The goal is a formation energy of −0.2192 eV/atom, within 0.0500 eV/atom. The candidates are 15 crystals of space group Cm. We compute them one by one using SevenNet-0 in SevenNet 0.13.0. The mean atomic mass is available for all candidates. Here are the values:

| candidate | mean atomic mass (u) |
|---|---|
| YSc4In2N7 | 42.6 |
| Ti4SN4O | 29.6 |
| MgCd4HgSeS5 | 76.2 |
| MgPb4Se2S3 | 110.7 |
| GaAlN2 | 31.2 |
| Li3AlGa2S5O | 30.3 |
| Al3Ga2P4N | 35.8 |
| MnFeNi | 56.5 |
| Al3GaIn2N6 | 38.7 |
| Al2In3BP6 | 49.6 |
| TaNb2Al7Co2 | 56.1 |
| TiCu4GeSe6 | 70.7 |
| CdRh2Ge2Pb | 111.8 |
| VMoH | 49.3 |
| Ga4AsP3 | 55.8 |

Earlier results give us a hint for crystals of space group Cm. Those with a higher mean atomic mass mostly have a higher formation energy as well. We let this guide the choice.

Take Li3AlGa2S5O first. It gives −1.1499 eV/atom. The result is too low, so the next mean atomic mass should be higher. MgCd4HgSeS5 has 76.2 u. It gives −0.6673 eV/atom. Too low. We move to MgPb4Se2S3, whose mean atomic mass is higher at 110.7 u. That gives −0.6908 eV/atom. With MgPb4Se2S3, we got further from the target. The rule of thumb did not hold here. The mean atomic mass clearly is not the whole story. We fell short. So we pick CdRh2Ge2Pb, which has a higher mean atomic mass of 111.8 u. The result is −0.2300 eV/atom. This is close enough to −0.2192 eV/atom. So this crystal is the one we wanted.